The aim is to find the biaxial strain in the (11-20) plane at which the density of Zn2TeSe (P3m1) reaches 5.599 g/cm³, to within 0.005 g/cm³. This is determined from calculations with PBEsol in VASP. Results can only be obtained for -1.5, -1, -0.5 and 0 %.

The search begins at 0 %, which gives 5.566 g/cm³. At this stage the result is too low. It is known that stretching a crystal usually lowers its density, so the search moved to -1 %, which gave 5.631 g/cm³.

On a linear estimate from the two latest runs, the target lies near -0.51 %. The nearest setting is -0.5 %, giving 5.599 g/cm³. This lies within the tolerance, so the search ends here.